Which of these 11 crystals of space group R3m has a minimum optical phonon frequency of 96.83 cm⁻¹, give or take 3.00 cm⁻¹? We work through them one by one with PET-OMAD-S runs in UPET.

Earlier calculations give the bulk modulus for all candidates, collected in this table.

```
candidate,bulk modulus (GPa)
Al4AsP3,78.96
AlGa2In2Sb5,43.37
Ta3C2,247.89
PtPbTeSe,62.23
ZnCd3SeS3,60.83
Zn4Te3Se,51.11
ZnHgTeS,52.73
In5As3N2,69.76
Cu4TeSeS2,80.08
Si4SnC5,190.59
HfSiC2,165.61
```

For crystals of space group R3m, past results show bulk modulus and minimum optical phonon frequency mostly rising together: a higher bulk modulus, a higher minimum optical phonon frequency. That steers the search.

AlGa2In2Sb5 goes first and gives 26.97 cm⁻¹. That falls short. Trying a higher bulk modulus with Si4SnC5 (190.59 GPa) gives 98.06 cm⁻¹. This one fits 96.83 cm⁻¹ within the tolerance, so the search ends here after two runs.